It was to be found which of 11 crystals that contain molybdenum reaches a formation energy of -0.253 eV/atom, within 0.060 eV/atom. For this, the candidates were calculated one at a time with AM05, using SIESTA 5.4.2. From earlier calculations, the following values of volume per atom are available for the candidates:

| candidate | structure | volume per atom (Å³) |
|---|---|---|
| Pt4RuMoSi6 | Pm | 14.38 |
| Mo5As4 | I4/m | 16.63 |
| MoSiAs | P4/nmm | 15.19 |
| ZrTiWMoO8 | Pm | 11.45 |
| Ta3MoN2 | P3m1 | 12.89 |
| AgMo | Cmmm | 15.85 |
| Ti2MoN3 | Immm | 9.49 |
| NbMo | CsCl type | 16.33 |
| TaMo | CsCl type | 16.35 |
| Tl4MoS4 | P-43m | 28.27 |
| TiMo3N2 | Imm2 | 11.68 |

Among crystals that contain molybdenum, earlier results indicate that the formation energy is mostly higher where the volume per atom is larger. This served as a guide in the search.

First, Pt4RuMoSi6 was calculated, with a result of -0.689 eV/atom. Too low a result was obtained, and the next candidate, Mo5As4, was picked for its larger volume per atom of 16.63 Å³. Its result is -0.278 eV/atom. This lies within the tolerance, and the search was stopped after two runs, with this crystal as the result.